The biaxial strain in the (0001) plane at which the minimum direct gap of ZnSiN2 (R3m) reaches 0.673 eV within 0.020 eV is sought. It is determined by PBEsol calculations with VASP 6.6.1. Calculations can be carried out only at -2.4, -1.2, 0, +1.2 and +2.4 %.

A first run is made at -1.2 %, giving 0.778 eV.

Since the result is too high and one run does not show the direction, 0 % is tried next. The result is 0.684 eV.

The target of 0.673 eV is thus met within the tolerance, and the search is concluded after two runs.